In this exercise we ask at which biaxial strain in the (010) plane the volume per atom of Si2GeO6 (C222) reaches 14.588 Å³, within 0.020 Å³. We answer it with PET-MAD-S 1.6 calculations in UPET 0.3.1. For this exercise, a calculation can be done at -2, -1, 0, +1 and +2 %, but not in between or beyond these values.

The first run, at -1 %, gives 14.403 Å³.

The current value is too low, and stretching a crystal usually gives it more volume. Both together point to 0 % as the next setting. Running it gives 14.517 Å³.

Drawing a straight line through the last two points, we expect the target near +0.6 %. We run the closest setting, +1 %, and get 14.633 Å³.

Neither 0 % nor +1 % gives a result within the tolerance, although the target of 14.588 Å³ lies between them and they are neighbouring settings. The nearer one is +1 %, at 14.633 Å³. If we join the two results with a straight line, the target is reached at about +0.6 %.